### Finding a crystal with a target volume per atom among crystals of space group Cmmm

Among 10 crystals of space group Cmmm, we want one with a volume per atom of 15.559 Å³, give or take 0.400 Å³. The calculations use PBE in CP2K and treat one candidate per run. The table below lists the mean atomic mass of each candidate, which is already known.

<table>
<tr><th>candidate</th><th>mean atomic mass (u)</th></tr>
<tr><td>La2ScAl3O9</td><td>36.51</td></tr>
<tr><td>TaAsSe4</td><td>95.29</td></tr>
<tr><td>HfSn3O8</td><td>55.22</td></tr>
<tr><td>TaAsO4</td><td>53.31</td></tr>
<tr><td>ScTaN2O</td><td>53.98</td></tr>
<tr><td>HfTiCo4Ge4</td><td>75.26</td></tr>
<tr><td>TaAl8CuRh2</td><td>55.51</td></tr>
<tr><td>Zr2InFeCo</td><td>82.41</td></tr>
<tr><td>PtIrO4</td><td>75.22</td></tr>
<tr><td>TaAsS4</td><td>64.02</td></tr>
</table>

Earlier results for crystals of space group Cmmm show that those with a higher mean atomic mass mostly have a larger volume per atom. This guides which candidate to try next. For the first candidate, TaAsS4, the calculation gives 21.567 Å³. The result is above the target. We move to a crystal with a lower mean atomic mass, La2ScAl3O9 at 36.51 u, and obtain 10.639 Å³. Fitting a straight line to the last two results places the target at a mean atomic mass of about 48.90 u. TaAsO4, at 53.31 u, is the closest of those left, and its result is 12.384 Å³. Too low, so we choose a higher mean atomic mass. The next candidate is TaAl8CuRh2 (55.51 u), which gives 18.103 Å³. Since the value is too high, we pick ScTaN2O, whose mean atomic mass is lower at 53.98 u. The calculation gives 16.381 Å³. For a target of 15.559 Å³, the results so far and the search rule place the required mean atomic mass between 53.31 u and 53.98 u. None of the candidates not yet tried has a mean atomic mass in that window, so the search ends without a match after five runs. The best result was 16.381 Å³, found for ScTaN2O.